# Finding the biaxial strain in the (0001) plane that gives NbN (NiAs type) the wanted product of resistivity and mean free path

The aim was to find the biaxial strain in the (0001) plane at which NbN (NiAs type) has a product of resistivity and mean free path of 22.03 ×10⁻¹⁶ Ω m², to within 0.30 ×10⁻¹⁶ Ω m², using PBEsol calculations in VASP 6.6.1. The available runs are restricted to -2.4, -1.2, 0, +1.2 and +2.4 %, and intermediate settings were not computed.

A first calculation at 0 % yields 20.63 ×10⁻¹⁶ Ω m².
As the result is too low and the direction is not yet known, a second run at +2.4 % followed, giving 17.58 ×10⁻¹⁶ Ω m².
From a straight line through the two latest points, the target should lie at about -1.1 %. The closest setting, -1.2 %, gives 21.92 ×10⁻¹⁶ Ω m².
The result falls within the tolerance, so no further runs are needed. In total the search took three runs.